# Formation energy across crystals that contain lutetium: a screening study

The question is which of 9 crystals that contain lutetium has a formation energy of −2.260 eV/atom, within 0.090 eV/atom. The formation energy is calculated for one candidate at a time with WC in SIESTA.

For each candidate, the mean nearest-neighbour distance is already known from earlier calculations:

```
candidate          mean nearest-neighbour distance (Å)
LuScO3 (P3m1)                                   2.1465
LuScBiSb (R3m)                                  2.9620
Lu2ScAlO6 (C2/m)                                1.9751
LuYN2 (P-3m1)                                   2.3915
Rb2LiLuCl6 (R-3m)                               2.7397
LuSc2N3 (Immm)                                  2.2517
LuTaO4 (P2/c)                                   1.9694
LaLuO3 (P3m1)                                   2.2729
LuCuS2 (P3m1)                                   2.3680
```

Among crystals that contain lutetium, a larger mean nearest-neighbour distance has mostly gone with a higher formation energy in earlier results. The choice of candidates follows this trend.

First in line is Lu2ScAlO6, whose formation energy is −3.522 eV/atom. This is too low, so a crystal with a larger mean nearest-neighbour distance is next: LuCuS2, with 2.3680 Å. It gives −1.476 eV/atom. According to a straight line through the last two points, a mean nearest-neighbour distance of about 2.2174 Å should meet the target. The closest remaining choice, LuSc2N3 at 2.2517 Å, gives −2.280 eV/atom. That value lies close enough to −2.260 eV/atom, and this crystal ends the search after three runs.